Using PBEsol in the unnamed code, we look for the strain along [0001] under uniaxial stress at which the product of resistivity and mean free path of CoSn (P6/mmm) comes to 13.886 ×10⁻¹⁶ Ω m², with a tolerance of 0.050 ×10⁻¹⁶ Ω m². Only the settings -3, -1.5, 0, +1.5 and +3 % are open to us for calculations.

We begin with a run at -1.5 %, which gives 14.233 ×10⁻¹⁶ Ω m². Because the result is too high and one run gives no direction, we add a run at 0 %, which yields 14.514 ×10⁻¹⁶ Ω m².

Drawing a straight line through the last two results, we place the target at about -3.4 %. At -3 %, the nearest setting we can use, the result is 13.893 ×10⁻¹⁶ Ω m². The search stops here, with three runs in total, because this value matches 13.886 ×10⁻¹⁶ Ω m² closely enough.

The following table summarises each run of this search in the order it takes place.

```
strain (%)  resistivity × mean free path (×10⁻¹⁶ Ω m²)
-1.5                                            14.233
0                                               14.514
-3                                              13.893
```